The question is at which pressure the band gap of Si3SnO8 (R3m) reaches 3.430 eV, within 0.005 eV. I approached it with PBE calculations in GPAW 26.7.0. Structural relaxation was carried out separately, with LDA, prior to these calculations. No settings other than 0, 2.5, 5 and 7.5 GPa can be used for the runs.

At 0 GPa, the calculation gives 3.343 eV. Since the starting point was an extreme setting and the result was too low, the search can only move in one direction. The next candidate is 2.5 GPa, and it yields 3.398 eV.

A straight line through the last two runs reaches the target at about 4.0 GPa. The nearest available setting is 5 GPa, which gave 3.429 eV. That is close enough to the target of 3.430 eV, and the search concludes after three runs.